We looked for a crystal with a minimum direct gap of 1.32 eV, give or take 0.05 eV, among 12 crystals that contain arsenic. Candidates were calculated one by one with LDA in CP2K 2026.2. The table below lists the formation energy of each candidate, as found in earlier calculations.

```
candidate,formation energy (eV/atom)
ZrTiCo2As2 (P-4m2),-0.93
AlGa2InAs4 (P-42m),-0.33
Al2BAs2P (I-4m2),-0.23
In3AsP2 (I-4m2),-0.21
Ga3AlAs4 (Cm),-0.36
Al5As2P3 (I-4m2),-0.58
Al2GaAsN4 (Pm),-0.81
AlGa2AsP2 (I-4m2),-0.46
Ga4As3P (Pmm2),-0.35
Al2GaB2As5 (Imm2),-0.11
Ga4SbAsP2 (P-42m),-0.28
Al4Sb3As (P-43m),-0.25
```

The choice is guided by earlier results for crystals that contain arsenic, where the minimum direct gap is mostly smaller when the formation energy is higher.

The first candidate is ZrTiCo2As2, with a minimum direct gap of 1.43 eV. The result is above the target, so the next candidate should have a higher formation energy. Al2GaAsN4, with -0.81 eV/atom, comes out at 1.30 eV. This crystal is the one we were after, and the search ends.